At which biaxial strain in the (001) plane does the maximum zone-centre phonon frequency without LO shift of WMoO6 (P4mm) reach 997 cm⁻¹, within 5 cm⁻¹? Calculations with PBE in VASP 6.6.1 answer this. We are restricted to runs at -2.4, -1.6, -0.8 and 0 %.

A first run is made at 0 %, and it gives 985 cm⁻¹. Next comes -1.6 %, which gives 1032 cm⁻¹. It is chosen because the first run, made at the extreme setting, gave a value that was too low, so only settings on the opposite side are left to try. Since the target falls between the values found at -1.6 % and 0 %, we try -0.8 %, which lies between them, and obtain 1010 cm⁻¹. The settings -0.8 % and 0 % are neighbours, and the target of 997 cm⁻¹ lies between their results, but neither result is within the tolerance. The closer of the two is 0 %, with 985 cm⁻¹. A straight line between the two results reaches the target at about -0.38 %.